For SiGeO4 (P2_1/c), I look for the biaxial strain in the (010) plane that brings the mean nearest-neighbour distance to 1.8442 Å, with a tolerance of 0.0010 Å. Each run is a rigid-ion Morse calculation in LAMMPS. I can only run the calculation at the following settings: -2.4, -1.2, 0, +1.2 and +2.4 %.

I start with a run at -2.4 % and obtain 1.8038 Å.
My result is too low at this point. Since stretching a crystal usually moves its atoms apart, the next setting should be 0 %. It gives 1.8332 Å.
The linear estimate from the last two runs puts the target at about +0.9 %. The nearest setting I can use is +1.2 %, and there I get 1.8408 Å.
Going in the same direction, I try +2.4 % next, since the last step did not go far enough. It gives 1.8444 Å.
That meets the tolerance, and the search is complete.
An interpolation between the runs suggests that exactly 1.8442 Å corresponds to about +2.33 %.

The following table gives all of these runs in the order in which I made them.

| strain (%) | mean nearest-neighbour distance (Å) |
|---|---|
| -2.4 | 1.8038 |
| 0 | 1.8332 |
| 1.2 | 1.8408 |
| 2.4 | 1.8444 |